### Search for the biaxial strain in the (0001) plane at which ZnBeO2 (P3m1) reaches a target volume per atom

The volume per atom of ZnBeO2 (P3m1) is to reach 9.29 Å³, within 0.02 Å³, by choice of the biaxial strain in the (0001) plane. Runs use PET-MAD-S 1.6 in UPET. Calculations can be run at -1.5, -0.75, 0, +0.75 and +1.5 % only.

First run at 0 %: 9.25 Å³. The value so far is too low. Since stretching a crystal usually gives it more volume, the next run uses +0.75 %, which gives 9.35 Å³. The search ends without a match. The results for 0 % and +0.75 %, which are neighbours, bracket 9.29 Å³, yet both fall outside the tolerance. The closest is 0 % at 9.25 Å³, and linear interpolation puts the target near +0.30 %.